### How to find the pressure that gives VSi2B (R3m) a wanted lattice parameter a

Our question is simple to state: what pressure brings the lattice parameter a of VSi2B (R3m) to 2.9673 Å, to within 0.0060 Å? Calculations with PBE in VASP 6.6.1 will tell us. Runs are available at 0, 2, 4 and 8 GPa and at no other settings.

Our starting point is 0 GPa, which gives 3.0111 Å. The value so far is too high. We know that pressure usually shortens the lattice parameters, so the next setting to try is 4 GPa. It gives 2.9806 Å. That was a step the right way but too small. Going on to 8 GPa gives 2.9526 Å. The search ends without a match. The settings 4 GPa and 8 GPa sit next to each other, and the target of 2.9673 Å falls between their results, yet both miss the tolerance. Of the two, 4 GPa comes closest with 2.9806 Å. If we draw a straight line between the two results, it meets the target at roughly 5.9 GPa.